## Which biaxial strain in the (0001) plane brings FeCo (WC type) to the wanted density

At which biaxial strain in the (0001) plane does FeCo (WC type) reach a density of 8.36 g/cm³, within 0.01 g/cm³? I worked this out with r2SCAN calculations in VASP. The setup allows runs at -1.5, -1, -0.5 and 0 %, but not at any other setting.

I started at 0 %, which gave 8.30 g/cm³.
With the current value too low, and given that stretching a crystal usually lowers its density, the sensible next step was -1 %. It produced 8.43 g/cm³.
Drawing a straight line through the last two results puts the target near -0.46 %, so I went to the closest setting, -0.5 %, and got 8.36 g/cm³.
With that, the target of 8.36 g/cm³ is met within the tolerance, and the search is done.